We determine the share of Cd replaced by Hg for which the volume per atom of Mg2Cd3Te5 (I-4m2) equals 33.849 Å³ within 0.006 Å³, and we do so by running PBEsol calculations in the unnamed code. Only the settings 0, 16.7, 66.7, 83.3 and 100 % are open to us for calculations.

At 100 %, our first run yields 34.014 Å³. I start at one end of the range, and the result is too high. This leaves settings on one side only. With 83.3 %, the value becomes 33.983 Å³. We fit a straight line to the last two runs and find the target at roughly 11 %. Running at 16.7 %, the nearest available setting, gives 33.861 Å³. The last change helps but falls short, so the next run goes further, to 0 %. It yields 33.831 Å³. The search ends here without a setting that works. Between 0 % and 16.7 % the result crosses 33.849 Å³, but both values fall outside the tolerance. Of the two, 16.7 % comes closest with 33.861 Å³. A straight line between them hits the target at roughly 10 %.

The following table summarises each run of this search in the order it takes place.

```json
[
  {"share replaced (%)": 100, "volume per atom (Å³)": 34.014},
  {"share replaced (%)": 83.3, "volume per atom (Å³)": 33.983},
  {"share replaced (%)": 16.7, "volume per atom (Å³)": 33.861},
  {"share replaced (%)": 0, "volume per atom (Å³)": 33.831}
]
```